### Setting the biaxial strain in the (100) plane to reach a chosen minimum direct gap in MgSiAs2 (I-42d)

This section looks at the minimum direct gap of MgSiAs2 (I-42d). We look for the biaxial strain in the (100) plane where it equals 0.86 eV, within 0.02 eV. All runs use PBEsol in VASP 6.6.1. The runs are limited to -4.5, -3, -1.5 and 0 %.

We begin with a run at 0 %. It gives 1.06 eV.

The search started at one end of the range, and the result was too high. That leaves only the settings on one side. I chose −3 % for the next run. The result was 0.86 eV.

That is close enough to the target of 0.86 eV. The search stops here.